For MoN (NiAs type), we want the pressure that gives a Fermi velocity of 6.95 ×10⁵ m/s within 0.01 ×10⁵ m/s. Calculations with PBE in the unnamed code settle this. Runs are possible only at the following settings: 0, 2.5, 5, 7.5 and 10 GPa.

Starting at 0 GPa, we get 6.75 ×10⁵ m/s.

An extreme setting was used first, and the result was too low. The remaining candidates all lie on one side of it. Next is 2.5 GPa, with a result of 6.80 ×10⁵ m/s.

A straight line through the two latest results hits the target at about 10.0 GPa. The closest setting is 10 GPa, with a result of 6.95 ×10⁵ m/s.

That is close enough to the target of 6.95 ×10⁵ m/s, and the search stops.